Which of the crystals that contain selenium has the wanted band gap

Which of 12 crystals that contain selenium has a band gap of 2.1 eV, within 0.1 eV? The band gap is calculated for one candidate at a time with revTPSS in VASP. Known from earlier work, the formation energy of each candidate is shown below.

| candidate | structure | formation energy (eV/atom) |
|---|---|---|
| Mg4Se3S | R3m | −1.3506 |
| NaLiSb2Se4 | Pmm2 | −0.6658 |
| Ge4SnTe4Se | Cm | −0.1721 |
| Cd3TeSeS | Imm2 | −0.4697 |
| Na2CdSe2O6 | R-3m | −1.1733 |
| Ge2SeS | P4/mmm | −0.2292 |
| MgSe | rock salt | −1.3698 |
| TiSe2 | I4_1/amd | −0.9858 |
| LiSbSe2 | Pmmn | −0.6953 |
| Hg3TeSeS | Imm2 | −0.0962 |
| MgSe | wurtzite | −1.3226 |
| CuSe | wurtzite | 0.0194 |

Among crystals that contain selenium, a higher formation energy has mostly gone with a smaller band gap in earlier results, and the search uses this.

First comes Hg3TeSeS, whose band gap is 0.0 eV. The last value is too low. A lower formation energy points to TiSe2, at −0.9858 eV/atom, which gives 0.0 eV. The result is below the target. We turn to MgSe (rock salt), whose formation energy is lower at −1.3698 eV/atom, and obtain 2.1 eV. The search stops here, since this crystal meets the requirement. It took three runs.